At which biaxial strain in the (001) plane does HfO2 (I4_1/amd) attain a mean nearest-neighbour distance of 2.0532 Å, to within 0.0020 Å? This was determined from PBE calculations performed with VASP. Calculations are available only at the following settings: -3, -2, -1 and 0 %.

We began at -3 %, which yields 2.0285 Å. It is known that stretching a crystal usually moves its atoms apart. As the value so far was too low, the search moved to -1 %, where the result was 2.0529 Å. The tolerance is thus satisfied, and the search terminates after two runs.